Adjusting strain along [1-100] under uniaxial stress to bring Sb2Te2Se (R3m) to a target volume per atom

Question: at which strain along [1-100] under uniaxial stress does the volume per atom of Sb2Te2Se (R3m) reach 30.724 Å³, within 0.007 Å³? I answer it with PET-MAD-S 1.6+D3(BJ) calculations in UPET. I can only run the calculations at -0.5, 0, +0.5 and +1 %.

At 0 % the first run gives 30.670 Å³. The value so far is too low. Since stretching a crystal usually gives it more volume, I moved to +1 %, which gives 30.762 Å³. A straight line through the last two runs reaches the target at about +0.59 %. The nearest available setting is +0.5 %, which gives 30.720 Å³. That is within the tolerance, so I stop here after three runs.